## Tuning the density of BaO2 (I4/mmm) by biaxial strain in the (110) plane

For BaO2 (I4/mmm) I look for the biaxial strain in the (110) plane that brings the density to 5.45 g/cm³ within 0.01 g/cm³. The runs are PBE calculations done in VASP 6.6.1. Only the settings -2, -1, 0, +1 and +2 % are open to calculation.

The first run, at 0 %, gives 5.53 g/cm³. So far the result is too high. It is known that stretching a crystal usually lowers its density. This points me to +2 %, and that run gives 5.38 g/cm³.

A linear estimate from the last two runs puts the target near +1.1 %. I run at +1 %, the closest available setting, and get 5.45 g/cm³. This is within the tolerance, so I stop here.

The table below gathers every run from this entry, in the order I carried them out.

| strain (%) | density (g/cm³) |
|---|---|
| 0 | 5.53 |
| 2 | 5.38 |
| 1 | 5.45 |